**Looking through crystals that contain indium for a set effective electron mass**

The task is to find, among 11 crystals that contain indium, one with an effective electron mass of 0.57 mₑ, give or take 0.01 mₑ. Each candidate is calculated in turn with WC in SIESTA. Before these calculations, the structures had already been relaxed with r2SCAN.

Previous work has computed the band gap for each candidate. The table collects these values.

```
candidate         band gap (eV)
Al2Ga3InP6 (Cm)           1.302
AlGaInAs3 (Imm2)          0.498
Al2GaIn2P5 (R3m)          1.146
Na3InF6 (Fm-3m)           4.927
Y2GaInO6 (R3)             2.737
ZnIn4P4S (R3m)            0.575
Al2Ga2InN5 (R3m)          1.066
ScInN2 (P3m1)             0.959
Ga3InN4 (Cm)              1.037
Al2Ga3InN6 (Cm)           1.702
AlIn4P5 (I-4m2)           0.998
```

Earlier results for crystals that contain indium show a pattern. Those with a larger band gap mostly have a larger effective electron mass. That helps steer the search.

We start with Al2Ga3InP6. The calculation gives 0.21 mₑ. This is below the target. A candidate with a larger band gap should help, and Na3InF6 has one, at 4.927 eV. Its result is 0.57 mₑ. The result falls within the tolerance. This is the crystal the search set out to find.